**Determination of the share of Te replaced by S at which Cd4Te3Se (Amm2) reaches a specified Poisson's ratio**

This entry records the search for the share of Te replaced by S at which the Poisson's ratio of Cd4Te3Se (Amm2) reaches 0.3705, within 0.0010. Each run is an r2SCAN calculation performed in VASP 6.6.1. Calculations are available only at the following settings: 0, 33.3, 66.7 and 100 %.

Starting at 66.7 %, the value obtained is 0.3656. As the result falls short of the target and the direction of change is not yet known, a further run follows at 33.3 %, giving 0.3555. The last step moved the value away from the target, so the next run is made on the other side, at 100 %. It gives 0.3707. This is close enough to the target of 0.3705 to satisfy the tolerance. The search therefore ends, having required three runs. By interpolation between the results, the setting for exactly 0.3705 is estimated at about 98.7 %.